Using PBEsol in the unnamed plane-wave code, I searched for the biaxial strain in the (0001) plane that gives NbN (NiAs type) a c-axis Drude plasma energy of 3.779 eV, within 0.030 eV. I could only run the calculations at -2, -1, 0, +1 and +2 %.

I start at 0 %, which gives 3.911 eV. The result lies above the target, but the direction is not yet clear from one run, so I try +1 %. That gives 4.024 eV. From a straight line through the last two points, the target should lie at about −1.2 %. The closest setting I can use is −1 %, and it gives 3.780 eV. This result is within the tolerance, which ends the search after three runs.